Finding the biaxial strain in its plane that gives Sb2Te2Se (single layer) a chosen band gap

The task here is to find the biaxial strain in its plane at which the band gap of Sb2Te2Se (single layer) comes to 0.45 eV, within 0.02 eV. We answer it by calculation with LDA in FLEUR MaX-R8.1. A word on the structures: they were relaxed with PBE before the calculations reported here. Calculations are available only at the following settings: 0, +1.2, +2.4 and +4.8 %.

At 0 %, the starting point, the result is 0.57 eV. The first run used a setting at one end of the available range, and its value came out too high. Only the settings on one side of it therefore remain, and the next is +2.4 %, which gives 0.36 eV. Drawing a straight line through the last two results, we expect the target at about +1.4 %. The closest setting we can use is +1.2 %. It gives 0.46 eV. The result meets the target of 0.45 eV within the tolerance, which ends the search after three runs.